Target for this search: a transverse strain of 1.0 % for CaTi2PbO6 (P4mm), within 0.2 %, set by choosing the strain along [110] under uniaxial stress. The runs are done with PET-OMAD-S in UPET 0.3.1. For now, the runs are limited to the settings -2.4, -1.2, +1.2 and +2.4 %.

At -2.4 %, the first result is 2.1 %. At present the value is too high. Physics tells us that a crystal that is stretched in one direction usually shrinks across it, so +1.2 % comes next. Its result is -0.6 %.

The linear estimate through the last two points is about -0.9 %. At -1.2 %, the nearest setting available, the result is 0.9 %. After three runs, -1.2 % gives 0.9 %, which is close enough to 1.0 %.